Which of 13 elemental crystals has a Fermi velocity of 8.5 ×10⁵ m/s, within 0.4 ×10⁵ m/s? The Fermi velocity is calculated with r2SCAN+D3(BJ) in VASP 6.6.1, one candidate at a time. Earlier calculations provide these volumes per atom for the candidates:

| candidate | structure | volume per atom (Å³) |
|---|---|---|
| Br | I4/mmm | 28.5 |
| In | Pm-3m | 27.6 |
| Ag | R-3m | 16.9 |
| Zn | hcp | 14.1 |
| I | I4/mmm | 38.5 |
| Au | fcc | 17.3 |
| Br | Immm | 29.6 |
| Sn | Pm-3m | 28.0 |
| Li | bcc | 20.3 |
| Ca | bcc | 42.5 |
| Ca | fcc | 42.4 |
| Ag | P6_3/mmc | 16.9 |
| La | hcp | 36.6 |

The choice draws on earlier results for elemental crystals: there, a larger volume per atom usually comes with a lower Fermi velocity.

1. The first run, on Li, yields 9.2 ×10⁵ m/s.
2. The value exceeds the target, which points to a larger volume per atom. In, with 27.6 Å³, gives 14.3 ×10⁵ m/s.
3. For In, the result moved away from the target. The volume per atom is only a rough guide, and another candidate comes next. Since the result lies above the target, Ca (fcc) comes next, with a larger volume per atom of 42.4 Å³. Its value is 4.6 ×10⁵ m/s.
4. A linear estimate gives a volume per atom of about 36.4 Å³ for the target. Among those left, La with 36.6 Å³ is closest, and its value is 3.7 ×10⁵ m/s.
5. Contrary to the rule, the result for La is further from the target. Other factors besides the volume per atom play a part, and the search proceeds. Since the result lies below the target, Sn comes next, with a smaller volume per atom of 28.0 Å³. Its value is 13.8 ×10⁵ m/s.
6. By a linear estimate from the last two results, the target lies near a volume per atom of 32.5 Å³. The closest candidate left is Br (Immm) (29.6 Å³), which yields 8.6 ×10⁵ m/s.

This crystal is the one sought, and the search ends.